At what pressure does the lattice parameter a of Mg5ZnO6 (Cmmm) come to 4.1891 Å, within 0.0030 Å? This is answered by calculations with rigid-ion Morse, carried out in LAMMPS. The settings covered by the runs are 0, 2.5, 5 and 7.5 GPa. No other settings can be checked with this data.

The first setting tried is 0 GPa, and the result is 4.2287 Å. So far the value is too high. It is known that pressure usually shortens the lattice parameters. This points to 2.5 GPa as the next setting, and the run there gives 4.2087 Å. A straight line through the last two runs reaches the target at about 5.0 GPa. The nearest available setting is 5 GPa, which gives 4.1902 Å. This meets the target of 4.1891 Å within the tolerance. The search took three runs in total.

The following table gives each of these runs in turn, in the same order as they were carried out.

\begin{tabular}{lr}
\hline
pressure (GPa) & a (Å) \\
\hline
0 & 4.2287 \\
2.5 & 4.2087 \\
5 & 4.1902 \\
\hline
\end{tabular}